## Target band gap of ZrSiO4 (I4_1/amd): scan in biaxial strain in the (001) plane

This section finds the biaxial strain in the (001) plane giving ZrSiO4 (I4_1/amd) a band gap of 6.390 eV, within 0.020 eV, using HSE06+D3(BJ)-ATM calculations in the unnamed plane-wave code. Before the property calculations, each structure was relaxed with PBEsol. No runs are provided outside the set -1, 0, +1 and +2 %.

At -1 %, the first calculation yields 6.609 eV. After the first run, at a boundary setting, the value exceeded the target. The search continues on the one remaining side with 0 %, which yields 6.521 eV. The previous step was too small. Going further, to +1 %, gives 6.424 eV. The change was in the right direction but short of the target. At +2 %, the result is 6.341 eV. Between +1 % and +2 %, which are neighbours in the set of settings, the result crosses 6.390 eV without coming within the tolerance. Closest: +1 %, 6.424 eV. Estimated position of 6.390 eV by linear interpolation: about +1.4 %.